Target: a density of 6.96 g/cm³ for Ba2LaTaO6 (R-3), within 0.02 g/cm³. Setting varied: biaxial strain in the (0001) plane. Each run is calculated with r2SCAN in the unnamed plane-wave code. Runs are available only at the following settings: 0, +1.5, +3 and +4.5 %.

A first calculation at 0 % gives 7.08 g/cm³. The current value is too high. Since stretching a crystal usually lowers its density, the next run uses +3 %, which gives 6.84 g/cm³. From the last two runs, a linear estimate places the target at about +1.5 %. At +1.5 %, the nearest setting available, the result is 6.97 g/cm³. With this result inside the tolerance, the workflow finishes after three runs.